At which pressure does the minimum direct gap of Ga2InP3 (R3) come to 1.76 eV, within 0.02 eV? We answer this with HSE06@PBE runs in GPAW 26.7.0. Before these calculations, another method, PBE, relaxes the crystal structures. The only settings we can calculate are 0, 1.5, 3 and 4.5 GPa.

The run at 0 GPa gives 1.53 eV.

At the extreme setting tried first, the value is too low, so only one direction is open. The next run takes 1.5 GPa and returns 1.64 eV.

We fit a straight line to the last two runs, which hits the target near 3.1 GPa. The run at 3 GPa, closest to that, gives 1.73 eV.

We continue in the same direction, to 4.5 GPa, since the last step falls short. Result: 1.82 eV.

No setting meets the target. The neighbouring settings 3 GPa and 4.5 GPa bracket 1.76 eV, yet both miss the tolerance. 3 GPa comes closest at 1.73 eV, and linear interpolation puts the target near 3.5 GPa.